We sought the pressure at which Zn2Cd3HgTe6 (P3m1) had a lattice parameter c of 21.95 Å, within 0.03 Å, and answered the question with PET-MAD-S 1.6 in UPET. No settings other than 0, 1.5, 3, 4.5 and 6 GPa could be used for the runs.

Starting at 6 GPa, the calculation gave 21.82 Å. Because pressure usually shortens the lattice parameters, and the value up to this point was too low, 3 GPa was taken as the next setting. It yielded 22.08 Å. By a linear estimate through the last two points, the target lay at about 4.5 GPa. At 4.5 GPa, the nearest setting that could be used, the result was 21.94 Å. It fell within the tolerance, so the search stopped at this point.

For reference, every run of this search is collected below in chronological order.

```
pressure (GPa),c (Å)
6,21.82
3,22.08
4.5,21.94
```